The task is to set the pressure so that the density of Na2PdC2 (P-3m1) is 3.47 g/cm³, give or take 0.03 g/cm³. We use r2SCAN calculations in GPAW 26.7.0. The runs are limited to 0, 2.5, 5 and 10 GPa.

The first result, at 0 GPa, is 3.27 g/cm³. The result was too low, so the setting had to change. From physics, pressure raises the density. This points to 2.5 GPa, which gave 3.48 g/cm³. So the target of 3.47 g/cm³ is met within the tolerance. It took two runs.